**Controlling the mean nearest-neighbour distance of AlB2As3 (P3m1) with the biaxial strain in the (0001) plane**

The question here is at which biaxial strain in the (0001) plane the mean nearest-neighbour distance of AlB2As3 (P3m1) comes to 2.225 Å, to within 0.002 Å. Calculations with rVV10 in the unnamed code are used to find it. For this question, results are available only for -0.8, 0, +0.8 and +1.6 %.

At 0 %, the first calculation yields 2.214 Å. The result is too low. Physics helps with the next choice here: stretching a crystal usually moves its atoms apart. Following this, we move to +0.8 %, which gives 2.224 Å. With this, the target of 2.225 Å is met within the tolerance, and we stop.